Searching among crystals that contain magnesium for a wanted maximum zone-centre phonon frequency without LO shift

Here we search 9 crystals that contain magnesium for one with a maximum zone-centre phonon frequency without LO shift of 502.2 cm⁻¹, with a tolerance of 20.0 cm⁻¹. Each step is a PET-OMAD-S calculation in UPET for a single candidate. The table below lists the bulk modulus of each candidate, taken from earlier calculations.

\begin{tabular}{lr}
\hline
candidate & bulk modulus (GPa) \\
\hline
Li2MgCd (F-43m) & 32 \\
MgCuSn (half-Heusler) & 67 \\
MgGeO2 (R-3m) & 136 \\
CaMg2Bi2 (P-3m1) & 35 \\
MgSnN2 (P3m1) & 122 \\
MgGa2GeN4 (I-4) & 167 \\
SrMg2As2 (P-3m1) & 48 \\
CaMgTe4 (P2\_1/c) & 35 \\
MgHgSe2 (P-4m2) & 48 \\
\hline
\end{tabular}

Among crystals that contain magnesium, earlier results show that the maximum zone-centre phonon frequency without LO shift is mostly higher when the bulk modulus is higher. This guides our choice of candidate. The first candidate is Li2MgCd, and its maximum zone-centre phonon frequency without LO shift comes out as 332.9 cm⁻¹. Since the value falls short, we look for a higher bulk modulus. MgCuSn has 67 GPa, and its result is 229.5 cm⁻¹. With MgCuSn, the search moved away from the target despite the rule of thumb. The bulk modulus does not decide everything, and we continue. To bring the value up toward the target, we try MgGeO2, with a higher bulk modulus of 136 GPa. The result is 506.6 cm⁻¹. This is within the tolerance of the target, so this crystal is the one we were looking for.